Question: which of 10 crystals of two elements has a maximum zone-centre phonon frequency without LO shift of 149.4 cm⁻¹, within 7.0 cm⁻¹? The maximum zone-centre phonon frequency without LO shift is calculated one candidate at a time with SevenNet-0 in SevenNet. Known mean nearest-neighbour distances of the candidates, from earlier calculations:

| candidate | mean nearest-neighbour distance (Å) |
|---|---|
| Fe5Ni3 (C222) | 2.49 |
| In2Ni (I4/mmm) | 2.76 |
| SiGe (R-3m) | 2.39 |
| TaSi2 (I4/mmm) | 2.71 |
| Co5Ir (C2/m) | 2.47 |
| AgMo3 (Cmmm) | 2.72 |
| TaCo2 (cubic Laves) | 2.52 |
| CoPt (P4/mmm) | 2.67 |
| CoSi2 (fluorite) | 2.32 |
| PdSi (P2_13) | 2.59 |

The choice of candidates follows a trend seen earlier for crystals of two elements. Those with a larger mean nearest-neighbour distance mostly have a lower maximum zone-centre phonon frequency without LO shift.

Starting with CoSi2: 318.7 cm⁻¹. To bring the value down, PdSi is chosen for its larger mean nearest-neighbour distance (2.59 Å). Result: 236.9 cm⁻¹. Too high, so a crystal with a larger mean nearest-neighbour distance is next: In2Ni (mean nearest-neighbour distance 2.76 Å). It gives 119.6 cm⁻¹. A linear estimate puts the target at a mean nearest-neighbour distance of about 2.72 Å. AgMo3 comes nearest with 2.72 Å and yields 149.8 cm⁻¹. That is within the tolerance around the target of 149.4 cm⁻¹, so this crystal is the answer. The search took four runs.